This search goes through 11 crystals that contain iron to find one whose net spin moment per atom is 0.402 μB, within 0.070 μB. Candidates are run one at a time with RPBE in GPAW. Before these calculations, the structures had been relaxed with PBE. We start from the density of states near the Fermi level of the candidates, taken from earlier calculations and collected in the table below.

| candidate | DOS within 0.2 eV of the Fermi level (states/eV per atom) |
|---|---|
| Fe2NiRu (P4/mmm) | 1.6 |
| Fe4PdPt3 (Cmmm) | 0.7 |
| Ba2TaFeO6 (P4/mmm) | 0.2 |
| La2AlFeO6 (P4/mmm) | 0.4 |
| Fe2Co4SiPb (R-3m) | 0.6 |
| MnFeNi2 (I-4m2) | 0.7 |
| Fe3Pd (Cu3Au type) | 1.1 |
| Fe2Co3Cu3 (P-4m2) | 0.7 |
| Fe5Co3Pt2 (R-3m) | 1.1 |
| FeB (Pnma) | 0.8 |
| Fe5Ni3Pt2 (R-3m) | 1.3 |

To choose the next candidate, the workflow relies on earlier results for crystals that contain iron: in these, a higher density of states near the Fermi level mostly comes with a larger net spin moment per atom.

Our first calculation, for Fe5Ni3Pt2, gives a net spin moment per atom of 1.760 μB. The result is above the target. We move to a crystal with a lower density of states near the Fermi level, La2AlFeO6 at 0.4 states/eV per atom, and obtain 0.362 μB. This is the crystal the search was looking for.